Which of 14 crystals that contain zinc has a bulk modulus of 113 GPa, within 4 GPa? We calculate the bulk modulus with SevenNet-0 in SevenNet 0.13.0, one candidate at a time.

The table below collects the formation energy of the candidates, taken from earlier calculations.

| candidate | structure | formation energy (eV/atom) |
|---|---|---|
| Zn3Cd3Se2S4 | P3m1 | -0.6826 |
| Zn4Se3S | P-43m | -0.7374 |
| MgZnCd2O4 | P4/mmm | -1.4334 |
| ZnGeAs2 | P-4m2 | -0.1657 |
| La6ZnInC2 | P4/mmm | -0.2755 |
| KMg2Zn2AsO3 | Amm2 | -1.3729 |
| Zn4HgS5 | R3m | -0.6512 |
| MgZnHg2Te4 | Pmm2 | -0.4262 |
| Mg2Zn3Cd2O7 | R3m | -1.6437 |
| MgZnO2 | Cmmm | -2.0409 |
| Zn6As3P | R-3m | -0.0317 |
| Zn4SiSnO8 | C2/m | -1.7088 |
| Zn2CuGeO4 | R3m | -1.0968 |
| ZnAgPO4 | I-4 | -1.6383 |

Among crystals that contain zinc, earlier results suggest that the bulk modulus is mostly lower when the formation energy is higher. The search makes use of this trend.

The search starts with Zn4Se3S, which gives 61 GPa. Too low. The next choice is ZnAgPO4, with a lower formation energy of -1.6383 eV/atom, and it yields 51 GPa. Here the rule of thumb fails: the result for ZnAgPO4 lies further from the target. Other things besides the formation energy matter, and we go on. Since the result is below the target, we look for a lower formation energy. MgZnO2, at -2.0409 eV/atom, gives 113 GPa. That is close enough to 113 GPa, and the search among the crystals is complete.